## Uniaxial stress of ZrHfO4 (I4_1/a) as a function of strain along [001] under uniaxial stress

At which strain along [001] under uniaxial stress does the uniaxial stress of ZrHfO4 (I4_1/a) reach -8.8 GPa, within 0.7 GPa? We answer this with PBEsol calculations in VASP. Calculations are available only at -2.4, -1.2, +1.2 and +2.4 %.

A first calculation at +2.4 % yields 6.5 GPa. The result so far is too high. Given that more stretching needs more tensile stress, +1.2 % is run next and yields 3.5 GPa. The last two results, joined by a straight line, meet the target near -3.7 %. At -2.4 %, the closest available setting, the value is -8.4 GPa. This is within tolerance of the target, and no further runs are needed.

The complete sequence of runs is given in the following table.

| strain (%) | uniaxial stress (GPa) |
|---|---|
| 2.4 | 6.5 |
| 1.2 | 3.5 |
| -2.4 | -8.4 |